### Finding the pressure that gives LiCoO2 (R-3m) a chosen mean nearest-neighbour distance

The pressure is varied until the mean nearest-neighbour distance of LiCoO2 (R-3m), calculated with WC in GPAW 26.7.0, lies within 0.0010 Å of 1.9605 Å. Calculations are available only at 0, 1.5, 3 and 6 GPa.

A first run at 0 GPa yields 1.9632 Å. The value so far is too high. Since pressure usually brings the atoms closer together, the next setting is 3 GPa, which gives 1.9535 Å. A straight line through the last two runs reaches the target at about 0.8 GPa. The nearest available setting, 1.5 GPa, gives 1.9582 Å. The target of 1.9605 Å falls between the results for the adjacent settings 0 GPa and 1.5 GPa, and neither is within the tolerance. Interpolation gives about 0.8 GPa. Of the settings available, 1.5 GPa is closest, with 1.9582 Å.